# Finding a crystal of a chosen volume per atom among crystals that contain sodium

Sought: which of 8 crystals that contain sodium has a volume per atom of 31.3 Å³, within 1.0 Å³. The volume per atom is calculated with PBE in VASP 6.6.1, one candidate at a time.

Known in advance for all candidates is the mean atomic mass, given in the following table.

| candidate | structure | mean atomic mass (u) |
|---|---|---|
| NaH | rock salt | 12.0 |
| Na4AlO | P4/mcc | 22.5 |
| NaLi2 | CdI2 type | 12.3 |
| NaSr | R-3m | 55.3 |
| NaTe2 | C222_1 | 92.7 |
| RbNa | P4/mmm | 54.2 |
| NaTbC | P-6m2 | 64.6 |
| Na3Sc | P4/mmm | 28.5 |

Earlier results for crystals that contain sodium show that those with a higher mean atomic mass mostly have a larger volume per atom. This was used to guide the choice. For Na4AlO, taken first, the volume per atom is 20.9 Å³. Too low. Next comes RbNa, whose mean atomic mass is higher (54.2 u). Result: 61.8 Å³. A linear estimate from the last two results places the target near a mean atomic mass of 30.6 u. The closest remaining candidate, Na3Sc at 28.5 u, gives 31.3 Å³. The crystal sought has been found.